## Finding the pressure at which SrEuTi2O6 (I-42m) reaches a target density

To locate the pressure at which SrEuTi2O6 (I-42m) attains a density of 6.017 g/cm³ within 0.010 g/cm³, we performed PET-OMat-S calculations in UPET at several settings. Within the present set of calculations, the setting can take only the values 0, 2, 4 and 6 GPa, and values in between are not accessible.

A first calculation at 0 GPa gives a value of 5.886 g/cm³. As the current result is too low and pressure raises the density, the search continues on the side this indicates, with 2 GPa. That run gives 5.955 g/cm³. From a straight line through the last two points, the target should lie at about 3.8 GPa. The closest setting that can be used is 4 GPa, which yields 6.021 g/cm³. Since this falls inside the tolerance, the search ends, after three runs in total.

Below, the runs are listed one by one in the order in which they were made.

\begin{tabular}{lr}
\hline
pressure (GPa) & density (g/cm³) \\
\hline
0 & 5.886 \\
2 & 5.955 \\
4 & 6.021 \\
\hline
\end{tabular}